## Tuning In2O3 (R-3c) to a wanted minimum direct gap by varying the biaxial strain in the (0001) plane

We want the biaxial strain in the (0001) plane at which In2O3 (R-3c) has a minimum direct gap of 0.98 eV, give or take 0.01 eV. The runs below use PBE in CP2K 2026.2. Before these calculations, the structures had been relaxed with a different method, PBEsol. For this one, runs can be done at -1.5, 0, +1.5 and +3 % and nowhere in between.

Starting at −1.5 %, the run gives 1.25 eV.

Too high on the first try, and that try was already at one end of the range. So the remaining candidates all lie on one side, and the next run uses +1.5 %, giving 1.11 eV.

From the last two results, a straight line hits the target at roughly +4.3 %. The nearest setting, +3 %, gives 0.98 eV.

The result is within the tolerance around the target, which ends the search after three runs.

The table below lists every run from above in the order it was carried out.

```
strain (%),minimum direct gap (eV)
-1.5,1.25
1.5,1.11
3,0.98
```